**Searching among crystals of space group Immm that contain nitrogen for a chosen mean nearest-neighbour distance**

Which of these 12 crystals of space group Immm that contain nitrogen has a mean nearest-neighbour distance of 2.1243 Å, within 0.0080 Å? To find out, we calculate the mean nearest-neighbour distance candidate by candidate, with PBE in VASP. For every candidate the mean atomic mass is known in advance, as listed below.

\begin{tabular}{lr}
\hline
candidate & mean atomic mass (u) \\
\hline
YIn4N5 & 61.8 \\
Nb2MoN3 & 54.0 \\
Al2BN3 & 17.8 \\
Nb2VN3 & 46.5 \\
La3Ge2N3O4 & 55.7 \\
Ti5CN4 & 30.7 \\
Sc4InN5 & 36.5 \\
Zr2NbCN2 & 52.6 \\
Zr2MoN3 & 53.4 \\
Zr3Ti4N7 & 40.2 \\
Ti5C2N3 & 30.5 \\
ZrIn2N3 & 60.5 \\
\hline
\end{tabular}

In earlier results for crystals of space group Immm that contain nitrogen, crystals whose mean atomic mass is higher mostly have a mean nearest-neighbour distance that is larger. This gives us a reasonable order in which to try the candidates.

We start the search with Zr2MoN3 and obtain 2.2362 Å.

We are above the target, and a crystal with a lower mean atomic mass comes next: Zr3Ti4N7, at 40.2 u. Its result is 2.1582 Å.

A linear estimate gives a mean atomic mass of about 34.5 u. Among the remaining candidates, Sc4InN5 comes closest at 36.5 u. It gives 2.2455 Å.

The result for Sc4InN5 moved away from the target, against the rule of thumb, so the mean atomic mass is not all that counts. We continue the search. We are above the target, and a crystal with a lower mean atomic mass comes next: Al2BN3, at 17.8 u. Its result is 1.8737 Å.

From a linear estimate based on the last two runs, the target should lie at a mean atomic mass near 30.4 u. The closest candidate left is Ti5C2N3, with 30.5 u. Its result is 2.1259 Å.

This crystal is the one we were looking for, so the search ends here.